**Searching crystals of space group P-62m for a target elastic constant C33**

The question is which of 10 crystals of space group P-62m has an elastic constant C33 of 196.23 GPa, within 7.00 GPa. I calculated candidates one at a time using PBEsol in Quantum ESPRESSO. The table below gives the mean nearest-neighbour distance of each candidate, taken from earlier calculations.

| candidate | mean nearest-neighbour distance (Å) |
|---|---|
| Al2Ir | 2.5692 |
| NaCaP | 2.8830 |
| K5AgTe3 | 3.1223 |
| Sc3Al3Ga2Ir | 2.6455 |
| Sc3Al3Ga2Ni | 2.5994 |
| TiPdSi | 2.4976 |
| BaNaP | 3.0918 |
| Sc3Al3Ga2Pt | 2.6509 |
| Ba2SrCl6 | 3.0651 |
| CaLiP | 2.7351 |

I chose the next candidate using a trend from earlier results for crystals of space group P-62m: where the mean nearest-neighbour distance is larger, the elastic constant C33 is mostly lower. First candidate: BaNaP, with 75.34 GPa. That is too low, so next is a crystal with a smaller mean nearest-neighbour distance: Sc3Al3Ga2Pt, with 2.6509 Å. It gives 202.05 GPa. This crystal is the match, and the search is finished after two runs.